The aim is to find the biaxial strain in the (11-20) plane at which GeSiC2 (P3m1) has a maximum zone-centre phonon frequency without LO shift of 770 cm⁻¹, to within 4 cm⁻¹. Each trial setting is calculated with PBEsol using the unnamed plane-wave code. Runs are available at 0, +1.2, +2.4 and +3.6 % and at no other settings.

At 0 %, the starting point, the calculation yields 798 cm⁻¹. With the first run at a limit of the range and its value too high, the remaining choices all lie on one side. The run at +2.4 % yields 745 cm⁻¹. Fitting a straight line through the last two runs, we expect the target near +1.3 %. The closest setting available is +1.2 %, and there the result is 771 cm⁻¹. That is within the tolerance, and the search stops here, after three runs in total.